At which share of Sb replaced by As does the mean nearest-neighbour distance of MnSb (NiAs type) come to 2.555 Å, within 0.010 Å? This is answered by PBE calculations carried out in VASP 6.6.1. Runs are restricted to 0, 25, 50, 75 and 100 %, and no other settings can be used.

A first run is made at 50 %, giving 2.599 Å. Too high. A second run at 100 % is needed to establish the direction and gives 2.517 Å. From a straight line through the last two results, the target is expected at about 77 %. The run at 75 %, the nearest possible, gives 2.556 Å. The target of 2.555 Å is thus met within the tolerance, and the search is concluded after three runs.